A crystal with a chosen change in volume per atom among niobium-doped crystals that contain nitrogen

The question is which of 12 niobium-doped crystals that contain nitrogen reaches a change in volume per atom of 0.583 %, within 0.080 %. Each candidate is calculated in turn, with MACE-MPA-0 in MACE. The distance to the site's neighbours of every candidate is known from earlier calculations:

```
candidate   crystal structure                      defect  mean distance to neighbours (Å)
HfTiN2                 P4/mmm  Nb-doped, cell of 32 atoms                             2.24
TiNF                   I4_1md  Nb-doped, cell of 30 atoms                             2.01
HfCr3N4                 Pm-3m  Nb-doped, cell of 32 atoms                             2.20
Zr2TiN3                 P-3m1  Nb-doped, cell of 24 atoms                             2.24
TaMoN2                   P3m1  Nb-doped, cell of 32 atoms                             2.24
Zr5C3N2                  R-3m  Nb-doped, cell of 30 atoms                             2.30
TaW2Mo2N5               P-6m2  Nb-doped, cell of 40 atoms                             2.22
Zr7HfN8                  C2/m  Nb-doped, cell of 32 atoms                             2.31
Si2GeSn3N8                 Pm  Nb-doped, cell of 28 atoms                             1.99
MoN2                 P6_3/mmc  Nb-doped, cell of 24 atoms                             2.19
Hf3C2N                 I4/mmm  Nb-doped, cell of 30 atoms                             2.29
Hf3TiN4                  Pmmm  Nb-doped, cell of 32 atoms                             2.28
```

The choice uses a trend seen before in niobium-doped crystals that contain nitrogen. Crystals of this kind with a larger distance to the site's neighbours mostly have a smaller change in volume per atom.

The first candidate, Nb-doped TaMoN2, gives 0.462 %. Too low. So the next candidate has a smaller distance to the site's neighbours. This is Nb-doped HfCr3N4, at 2.20 Å. Result: 0.569 %. This crystal meets the target. The search is complete.